Searching among crystals that contain carbon for a chosen mean nearest-neighbour distance

We search 14 crystals that contain carbon for one with a mean nearest-neighbour distance of 2.166 Å, give or take 0.008 Å, running PBE in VASP 6.6.1 for one candidate at a time. Each candidate comes with a known mean atomic mass, as follows:

```
candidate            mean atomic mass (u)
TaNbC (P-3m1)                          95
HgPd3C (Pm-3m)                        106
ZrW2C3 (P-3m1)                         82
SnPb2C (P3m1)                         136
NbCrAlC (P6_3mc)                       46
HfTiCN (C2/m)                          63
Hf2VC3 (P2_1/m)                        74
TiTa2CN2 (Cm)                          75
Ga2CO (P3m1)                           42
Nb2CN (Pnnm)                           53
TaSiSnC (P3m1)                         85
Ta5WC6 (Cmmm)                          97
Sc2Fe3Ru3C2 (P-4m2)                    58
ZrHf5C3N3 (Cm)                         88
```

The choice follows a trend from earlier results: in crystals that contain carbon, the mean atomic mass and mean nearest-neighbour distance mostly rise together, so a higher mean atomic mass points to a larger mean nearest-neighbour distance.

Starting candidate TaNbC. Result: 2.196 Å. Above target, so a lower mean atomic mass is next: ZrHf5C3N3 (88 u) gives 2.285 Å. This does not fit the rule of thumb: ZrHf5C3N3 lands further from the target. Other things besides the mean atomic mass matter, so we keep searching. Since the value is too high, we try Sc2Fe3Ru3C2, which has a lower mean atomic mass (58 u). Result: 2.128 Å. A straight line through the last two results puts the target at a mean atomic mass of about 65 u. Of the candidates left, HfTiCN comes nearest (63 u) and gives 2.171 Å. This crystal is the one the search looks for, so it stops here.